For NiRu2 (P4/nmm), which biaxial strain in the (100) plane gives a mean nearest-neighbour distance of 2.5779 Å? Within 0.0030 Å is close enough. Calculations with r2SCAN in VASP 6.6.1 will tell. Calculations can be run at -2, -1, 0, +1 and +2 %, and at no other setting.

To begin, we take 0 %. This yields 2.5572 Å. So far the value is too low. Since stretching a crystal usually moves its atoms apart, the search moves to +2 %. The result is 2.5772 Å. The result falls within the tolerance. No further runs are needed.